Biaxial strain in the (0001) plane as a handle on the density of ScFeBi2O6 (R3)

What we want is the biaxial strain in the (0001) plane at which ScFeBi2O6 (R3) has a density of 7.484 g/cm³, give or take 0.020 g/cm³. To find it, we run SevenNet-0 calculations in SevenNet. The runs available to us cover -2, -1, 0, +1 and +2 %, and nothing in between.

Starting with 0 %, the result is 7.591 g/cm³. Here is the reasoning. The value is too high, and stretching a crystal usually lowers its density. Following that, we pick +2 % and get 7.385 g/cm³. A straight line through the last two runs hits the target at about +1.0 %. The nearest available setting is +1 %, and there we get 7.487 g/cm³. Here the result is inside the tolerance, and the search is done after three runs.